**Finding the strain along [0001] under uniaxial stress at which ScGa2InN4 (P3m1) has the required transverse strain**

For ScGa2InN4 (P3m1), the strain along [0001] under uniaxial stress that gives a transverse strain of -0.21 %, within 0.04 %, is sought here with CHGNet 0.3.0 in the chgnet package. Calculations can be carried out only at the following settings: -1, -0.5, +0.5 and +1 %.

The first run, at -1 %, gives 0.33 %. At this stage the value is too high. Given that a crystal that is stretched in one direction usually shrinks across it, +0.5 % is the setting to try next, and it gives -0.21 %. The search is complete, since this value is within the tolerance.